Which value of the biaxial strain in the (0001) plane gives WMoSe4 (P-6m2) the wanted volume per atom

The aim was a volume per atom of 19.670 Å³ for WMoSe4 (P-6m2), within 0.030 Å³, by varying the biaxial strain in the (0001) plane. Calculations used PET-OMat-S+D3(BJ) in UPET 0.3.1. Only -0.75, 0, +0.75 and +1.5 % are available as settings for the runs.

A first calculation at 0 % yields 19.886 Å³. The current result is too high. Because stretching a crystal usually gives it more volume, the search moved to -0.75 %, which gave 19.672 Å³. The search stops here, since the result matches 19.670 Å³ within the tolerance.